We want to find the thickness of a film with (11-20) faces at which NiAg (WC type) has a surface energy of 1.039 J/m², to within 0.007 J/m², using PBE calculations in VASP. Calculations are available only at the following settings: 5.5, 6.8, 8.2 and 9.6 Å.

Starting at 9.6 Å, the result is 0.953 J/m². The opening run was placed at the edge of the range of settings. Its result fell short of the target, which leaves only the settings on one side to explore. Moving to 8.2 Å gives 0.980 J/m².

Since the last step helped but fell short, we take a further step to 6.8 Å, which gives 1.035 J/m². The result lies within the tolerance of the target value, so no further runs are needed.

For reference, all of the runs discussed so far are collected in the following table in the order in which they were made.

```
thickness (Å),surface energy (J/m²)
9.6,0.953
8.2,0.980
6.8,1.035
```